# Finding the share of Ge replaced by Si that gives LaNi2Ge2 (Fmmm) a chosen lattice parameter c

For LaNi2Ge2 (Fmmm), which share of Ge replaced by Si gives a lattice parameter c of 9.873 Å, within 0.003 Å? We answer this with calculations in UPET 0.3.1, using PET-OMat-S. Runs are possible at 0, 25, 50, 75 and 100 % and at no other settings.

At 25 %, the starting point, the result is 9.882 Å. The value is too high. A single run cannot tell us in which direction to move, so we try 0 % next, which gives 9.978 Å. Going in that direction made matters worse. A run at 50 %, on the other side, gives 9.874 Å. Since this is close enough to 9.873 Å, the search ends at this point.